Which biaxial strain in the (001) plane gives LaAs (rock salt) a density of 5.706 g/cm³, within 0.020 g/cm³? This is found by calculation, with SevenNet-l3i5 in SevenNet 0.13.0. Calculations are limited to 0, +1.5, +3 and +4.5 %.

The search begins at +4.5 %, which gives 5.579 g/cm³.

The value so far is too low. Since stretching a crystal usually lowers its density, the next setting is +3 %, on the side this points to. It gives 5.714 g/cm³.

This is close enough, and the search ends.